**Finding the biaxial strain in the (010) plane that gives Cd2Ag3BiO6 (C2/m) the wanted volume per atom**

The task is to find the biaxial strain in the (010) plane that brings the volume per atom of Cd2Ag3BiO6 (C2/m) to 15.196 Å³, within 0.020 Å³, using HSE12 in the unnamed plane-wave code. Our options for the calculation are -3, -2, -1 and 0 %. Any answer has to be one of these.

The first run, at 0 %, gives 15.647 Å³. We are too high at this point. The physics helps here: stretching a crystal usually gives it more volume. So we move to -1 %, and that gives 15.487 Å³.

A linear estimate from the last two runs points to about -2.8 %. Taking the nearest available setting, -3 %, we get 15.191 Å³. Close enough to 15.196 Å³, and the search ends after three runs.